**Searching crystals of three elements for a target maximum zone-centre phonon frequency without LO shift**

The question is which of 16 crystals of three elements has a maximum zone-centre phonon frequency without LO shift of 204.77 cm⁻¹, within 20.00 cm⁻¹. The maximum zone-centre phonon frequency without LO shift is calculated with PBE in the unnamed code, one candidate at a time. The following values of the mean nearest-neighbour distance were calculated earlier. There is one per candidate.

```
candidate,structure,mean nearest-neighbour distance (Å)
Ag3SbS3,R3c,2.4466
YScN2,C2,2.2945
CuAg5Sn2,Pmm2,2.9188
Al6CuPt2,I4/mmm,2.5428
Ga2InP3,P3m1,2.4106
RbKCl2,P4/mmm,3.2772
EuPd2As2,P4/mmm,2.7172
Cu2SnO4,spinel,2.0450
Ge3Se2S,Immm,2.7677
WMoN2,P6_3/mmc,2.1773
Cu3PtSn4,P2/m,2.6643
InCuO2,R-3m,1.9377
TiWO5,Pmn2_1,1.8065
Si5GePb2,Cm,2.4901
TiAl2Ni,I4/mmm,2.6420
ZnCd4Te5,Imm2,2.7901
```

Among crystals of three elements, a larger mean nearest-neighbour distance usually goes with a lower maximum zone-centre phonon frequency without LO shift. The search uses this to pick the next candidate.

1. For RbKCl2, the first candidate, the maximum zone-centre phonon frequency without LO shift is 133.53 cm⁻¹.
2. The last result is too low. A smaller mean nearest-neighbour distance should help, so CuAg5Sn2 (2.9188 Å) is calculated. It gives 151.73 cm⁻¹.
3. A linear estimate from the last two results points to a mean nearest-neighbour distance near 1.8743 Å. The closest remaining candidate is InCuO2 (1.9377 Å). Its result is 626.23 cm⁻¹.
4. A straight line through the last two results puts the target at a mean nearest-neighbour distance of about 2.8091 Å. Of the crystals left, ZnCd4Te5 comes nearest, with 2.7901 Å. It gives 162.70 cm⁻¹.
5. From a straight line through the last two results, the mean nearest-neighbour distance should be about 2.7127 Å. EuPd2As2, with 2.7172 Å, is the nearest one left. It gives 204.93 cm⁻¹.

The result is within the tolerance of the target. This crystal is the answer, found after five runs.